This search varies the biaxial strain in the (11-20) plane for MgZn2CdO4 (P3m1). The target is a volume per atom of 13.46 Å³, give or take 0.01 Å³. The calculations use SevenNet-l3i5 in SevenNet. Calculations can be done for 0, +0.75, +1.5 and +2.25 % and for no other setting.

A run at +1.5 % comes first. It gives 13.64 Å³.

The value so far is too high. We know that stretching a crystal usually gives it more volume. This points to 0 % as the next setting. It gives 13.46 Å³. This falls within the tolerance of the target value, 13.46 Å³. The search ends after two runs.